Using the unnamed code with PBEsol, I determine at which pressure the density of Sr2HfNbO6 (P4/mmm) is 7.02 g/cm³, to within 0.02 g/cm³. I can run the calculations only at the following settings: 0, 3, 6 and 9 GPa.

My first calculation is at 0 GPa, with a result of 6.72 g/cm³. The result so far is too low. Since pressure raises the density, I move to 3 GPa, which gives 6.83 g/cm³. A straight line through the last two runs reaches the target at about 8.2 GPa. The nearest available setting is 9 GPa, which gives 7.03 g/cm³. With this the target is met, and I close the search after three runs.